The question is which of 13 crystals that contain manganese has a maximum atomic spin moment of 3.415 μB, within 0.060 μB. The maximum atomic spin moment is calculated with RPBE in VASP, one candidate at a time. The crystal structures had been relaxed with PBEsol before these calculations. The density of states near the Fermi level for each candidate, from earlier calculations:

```json
[
  {"candidate": "Mn2NiAgSb2 (R3m)", "DOS within 0.2 eV of the Fermi level (states/eV per atom)": 0.30},
  {"candidate": "MnRh2Sn (Heusler)", "DOS within 0.2 eV of the Fermi level (states/eV per atom)": 0.47},
  {"candidate": "Mn3Ni2AgP3 (Amm2)", "DOS within 0.2 eV of the Fermi level (states/eV per atom)": 0.64},
  {"candidate": "MnCo4Ni3 (P-4m2)", "DOS within 0.2 eV of the Fermi level (states/eV per atom)": 1.08},
  {"candidate": "MnFe2Co (P4mm)", "DOS within 0.2 eV of the Fermi level (states/eV per atom)": 0.69},
  {"candidate": "Mn3Zn2Au (Cmmm)", "DOS within 0.2 eV of the Fermi level (states/eV per atom)": 0.80},
  {"candidate": "Mn2NiCuSb2 (R3m)", "DOS within 0.2 eV of the Fermi level (states/eV per atom)": 0.37},
  {"candidate": "LuMnRh2 (Heusler)", "DOS within 0.2 eV of the Fermi level (states/eV per atom)": 0.45},
  {"candidate": "Mn2NiAuSb2 (R3m)", "DOS within 0.2 eV of the Fermi level (states/eV per atom)": 0.26},
  {"candidate": "MnSe (rock salt)", "DOS within 0.2 eV of the Fermi level (states/eV per atom)": 0.55},
  {"candidate": "TiMnRh2 (Heusler)", "DOS within 0.2 eV of the Fermi level (states/eV per atom)": 0.32},
  {"candidate": "Mn2NiPdSb2 (R3m)", "DOS within 0.2 eV of the Fermi level (states/eV per atom)": 0.26},
  {"candidate": "MnCu3 (Pmmm)", "DOS within 0.2 eV of the Fermi level (states/eV per atom)": 0.54}
]
```

Earlier results for crystals that contain manganese show that those with a higher density of states near the Fermi level mostly have a smaller maximum atomic spin moment. I used this to choose the candidates. Mn3Ni2AgP3 comes first. The calculation gives 2.417 μB. Too low. I moved to a lower density of states near the Fermi level with Mn2NiAuSb2 (0.26 states/eV per atom), which gives 4.024 μB. A straight line through the last two results puts the target at a density of states near the Fermi level of about 0.40 states/eV per atom. Of those left, Mn2NiCuSb2 comes nearest (0.37 states/eV per atom), and it gives 3.903 μB. Too high. I moved to a higher density of states near the Fermi level with MnCu3 (0.54 states/eV per atom), which gives 3.413 μB. This is the crystal I was looking for, so the search ends here.